Here we look for a crystal among 15 crystals of space group I4/mcm with a density of 4.36 g/cm³, within 0.10 g/cm³, calculating the density with PBE in the unnamed plane-wave code candidate by candidate. Each candidate's mean atomic mass is already available, as listed here.

| candidate | mean atomic mass (u) |
|---|---|
| GaP2 | 43.89 |
| Na2Sc | 30.31 |
| MgS | 28.18 |
| NaSb2 | 88.84 |
| SnSe | 98.84 |
| Al2Cu | 39.17 |
| Rb4BaSe3 | 89.51 |
| SrTiO3 | 36.70 |
| MgO2 | 18.77 |
| PdSn2Se5 | 92.34 |
| Be2S | 16.69 |
| Ba | 137.33 |
| Si2C | 22.73 |
| Na2N | 20.00 |
| GaSe3 | 76.66 |

Among crystals of space group I4/mcm, a higher mean atomic mass has mostly gone with a higher density in earlier results. That is a useful guide for picking the next candidate.

The first candidate is NaSb2, and its density comes out as 5.20 g/cm³. That is above the target. Next comes GaP2, with a lower mean atomic mass of 43.89 u, and it gives 4.38 g/cm³. This is the crystal that was being looked for, so the search ends here.